Target: a volume per atom of 18.3 Å³ ± 0.1 Å³ for WMoSeS3 (Cm). Parameter varied: biaxial strain in the (100) plane. Method: PET-MAD-S 1.6+D3(BJ), UPET. Calculations can be carried out at the following settings only: -3, -2, -1 and 0 %.

Starting at 0 %, the calculation yields 18.5 Å³. The current result is too high. It is known that stretching a crystal usually gives it more volume, so the search moves to -2 %, where the value is 17.9 Å³. Drawing a straight line through the two latest results puts the target near -0.7 %, so the next run is at -1 %. It gives 18.2 Å³. With this result inside the tolerance, the search is concluded.